Here, 9 crystals with the rock-salt structure that contain selenium are candidates for a shear modulus of 39.10 GPa, with a tolerance of 0.90 GPa. Their shear moduli are calculated singly with PBEsol, run in Quantum ESPRESSO, until one fits. For each candidate, the mean nearest-neighbour distance is already known from previous calculations:

```
candidate	mean nearest-neighbour distance (Å)
CaSe	2.93
CoSe	2.42
BaSe	3.28
CdSe	2.82
MgSe	2.72
InSe	2.90
NiSe	2.45
ScSe	2.70
SrSe	3.10
```

Among crystals with the rock-salt structure that contain selenium, previous calculations indicate that a larger mean nearest-neighbour distance usually goes with a lower shear modulus. This trend informs which candidate to examine next. Calculated first, SrSe has a shear modulus of 29.27 GPa. The result falls short of the target, and the search turns to a smaller mean nearest-neighbour distance. The choice is CdSe, at 2.82 Å, which yields 30.26 GPa. Since the value is too low, the next candidate should have a smaller mean nearest-neighbour distance. NiSe, with 2.45 Å, gives 38.85 GPa. That matches the target of 39.10 GPa, so this crystal is the one being looked for.